## Finding a wanted band gap among crystals that contain selenium

The task is to find, among 11 crystals that contain selenium, a crystal whose band gap is 1.383 eV to within 0.090 eV. I run rSCAN calculations in GPAW for one candidate after another. The geometries were fixed in advance by a relaxation with PBEsol, and these calculations used them as they were. The mean atomic mass of each candidate is already known and is listed below.

| candidate | mean atomic mass (u) |
|---|---|
| RuSe2 (Pnnm) | 86.3 |
| FeSe2 (Pnnm) | 71.3 |
| TaInSeS (Pmm2) | 101.7 |
| CuBiSe2 (R3m) | 107.6 |
| CaSe (rock salt) | 59.5 |
| KNi2Se2 (I4/mmm) | 62.9 |
| ZrHf2TiSe8 (I-42m) | 94.0 |
| MgCdSeS (P3m1) | 61.9 |
| ZnSe (wurtzite) | 72.2 |
| Co3Se4 (C2/m) | 70.4 |
| BiSbSe3 (C2/m) | 113.5 |

Among crystals that contain selenium, a higher mean atomic mass mostly goes with a smaller band gap, as earlier results show. This tells me which candidate to try.

I start with CaSe, whose band gap comes out as 2.434 eV. Since the value is too high, I choose a crystal with a higher mean atomic mass, namely RuSe2 at 86.3 u. Its result is 0.767 eV. The linear estimate from the last two results is a mean atomic mass of about 76.4 u. Among the remaining crystals, ZnSe with 72.2 u is nearest, and its result is 1.985 eV. Here the search comes to an end with no crystal found. Everything I have computed, read together with the rule I followed, points to a mean atomic mass between 72.2 u and 86.3 u. None of the candidates I have left untried lies there. The closest value came from ZnSe, with 1.985 eV.